### Crystals that contain potassium screened by formation energy

Which of 11 crystals that contain potassium has a formation energy of -2.1639 eV/atom, within 0.0600 eV/atom? Candidates are calculated one by one with PBE+D3(BJ) in SIESTA. Known in advance, the mean atomic mass of each candidate is listed below:

| candidate | structure | mean atomic mass (u) |
|---|---|---|
| K5Sr2As3 | I4/mmm | 60 |
| K4I3F | Pm-3m | 70 |
| KSr2AsCl2 | P-6m2 | 60 |
| K3BrCl2 | P-6m2 | 45 |
| K2AuP | Cmcm | 77 |
| KAgGeF6 | F-43m | 37 |
| KSr2AsI2 | P-6m2 | 91 |
| KBaNaSnO4 | P-1 | 48 |
| KAgGeS3 | P2_1 | 53 |
| KSr2AsBr2 | P-6m2 | 75 |
| RbK5I6 | C2/m | 87 |

Among crystals that contain potassium, those with a higher mean atomic mass mostly have a higher formation energy, according to earlier results. The choice follows that.

To begin, KBaNaSnO4 was calculated. It gives -1.9287 eV/atom. To bring the value down, the next candidate has a lower mean atomic mass: K3BrCl2 (45 u). It returns -2.1587 eV/atom. That matches -2.1639 eV/atom within the tolerance, so this is the crystal.